# Adjusting biaxial strain in the (001) plane to bring NbCo2 (cubic Laves) to a target in-plane stress

For NbCo2 (cubic Laves) I look for the biaxial strain in the (001) plane that brings the in-plane stress to 6.5 GPa, give or take 0.7 GPa, using PBE in VASP. I can only run the calculations at -2, -1, +1 and +2 %.

At −2 % the first run gives −7.9 GPa. The value so far is too low. Since more stretching needs more tensile stress, I moved to +1 %, which gives 3.5 GPa. The linear estimate from the last two runs is about +1.8 %. Nearest setting available: +2 %. Result: 6.8 GPa. The result matches the target of 6.5 GPa closely enough, so I end the search.